This workflow looks for the thickness of a film with (110) faces that brings the surface energy of MoSiGe (I4mm) to 1.888 J/m², with a tolerance of 0.004 J/m². The calculations use PBE in GPAW. The set of settings for which runs can be carried out is fixed to 4.6, 7, 9.3 and 11.6 Å.

A first run is made at 4.6 Å. It gives 1.817 J/m². The first run used the setting at one end of the available range, and its result was too low. Only settings on one side of it remain, so the next run uses 9.3 Å, which gives 1.888 J/m². That is close enough to the target of 1.888 J/m², and the search stops after two runs.